# Progress on finding the biaxial strain in the (001) plane that gives Si2GeN4 (Imma) the wanted minimum direct gap

We have been determining, by calculation with HSE06@PBE in GPAW 26.7.0, which biaxial strain in the (001) plane gives Si2GeN4 (Imma) a minimum direct gap of 2.97 eV to within 0.01 eV. Structural relaxation had already been carried out with PBE before these values were calculated. Only the settings -0.8, 0, +0.8 and +1.6 % were available for runs, and no values between them have been computed.

At 0 %, the first calculation returned 3.04 eV. Since the value was above the target and one run alone gave no indication of direction, we tried -0.8 % next and obtained 3.07 eV.

A linear estimate from the latest two points places the target at roughly +1.87 %, and the run at the nearest setting, +1.6 %, returned 2.97 eV. The result matches the target of 2.97 eV within the tolerance, and with three runs made the search was finished.